The question here is at which share of C replaced by B the lattice parameter a of K2PtC2 (P-3m1) reaches 5.230 Å, within 0.005 Å, and we answer it with r2SCAN calculations in VASP. Runs are only possible at the following settings: 0, 8.33, 16.67 and 25 %.

Starting from 16.67 %, the result is 5.199 Å. Since the value is too low and one point alone gives no direction, we try 0 % next, which yields 5.137 Å.

A straight line through the last two runs reaches the target at about 25.0 %. The nearest available setting is 25 %, and it gives 5.229 Å. With that, the result sits within the tolerance of the target, and the search closes after three runs.